Which pressure brings the lattice parameter c of TaSe2 (P6_3/mmc) to 12.38 Å? We accept results within 0.03 Å. Each run is done with VASP 6.6.1 at the PBE+D3(BJ) level. Only the settings 0, 1, 2 and 4 GPa are available for runs.

The first run, at 0 GPa, gives 12.70 Å. The last result is too high. The relevant physics is that pressure usually shortens the lattice parameters. 2 GPa lies on the side this suggests. Its result is 12.39 Å. The target is met at 2 GPa, which gives 12.39 Å. The search took two runs.